Which of 11 films with (10-10) faces reaches a surface energy of 2.25 J/m² within 0.10 J/m²? I address this with PET-OMAD-S calculations in UPET, one candidate after another.

For each candidate, earlier calculations provide the mean nearest-neighbour distance, which I list below.

```
candidate             crystal structure    film  mean nearest-neighbour distance (Å)
ScRuGe(10-10)                     P-62m  17.8 Å                               2.5646
VMoN2(10-10)                      P-3m1   7.2 Å                               2.0098
PdBi(10-10)                   NiAs type  11.2 Å                               2.7828
GaSb(10-10)                    wurtzite  14.9 Å                               2.6231
CuAu2Sn3(10-10)                   P-3m1  11.1 Å                               2.6725
LiAg(10-10)                        R-3m   6.8 Å                               2.6519
VMoC2(10-10)                       R-3m   5.2 Å                               1.9472
AlN(10-10)                     wurtzite  13.5 Å                               1.8518
Zn3Cd3TeSe3S2(10-10)               P31m   6.3 Å                               2.3909
Mo2C(10-10)                       P-31m  13.5 Å                               2.0692
LiAuSn(10-10)                  P6_3/mmc   8.2 Å                               2.7710
```

I guide the selection by a trend seen in earlier results for films with (10-10) faces: a larger mean nearest-neighbour distance mostly comes with a lower surface energy.

I start with PdBi(10-10), whose surface energy comes out as 0.67 J/m². Too low. A crystal with a smaller mean nearest-neighbour distance comes next, namely Zn3Cd3TeSe3S2(10-10) at 2.3909 Å, which gives 0.34 J/m². The value for Zn3Cd3TeSe3S2(10-10) runs against the expected trend, so I cannot rely on the mean nearest-neighbour distance alone. Since the value is too low, the next candidate should have a smaller mean nearest-neighbour distance. I take AlN(10-10) (1.8518 Å), which yields 2.26 J/m². I therefore take this crystal as the one I was looking for, since its result meets the target within the tolerance. In total I made three runs.